Looking for the biaxial strain in the (100) plane that gives HfNbC2 (P4/mmm) an in-plane stress of -10.3 GPa (within 1.0 GPa). Using r2SCAN in VASP 6.6.1. We can compute at -1.6, -0.8, +0.8 and +1.6 % and at no other settings.

Initial setting -0.8 %. Got -5.2 GPa. So far the value is too high. We know that more stretching needs more tensile stress. That points to -1.6 %, which gives -10.5 GPa. Close enough to -10.3 GPa. Search done after two runs. Interpolating between runs, exactly -10.3 GPa would come at about -1.570 %.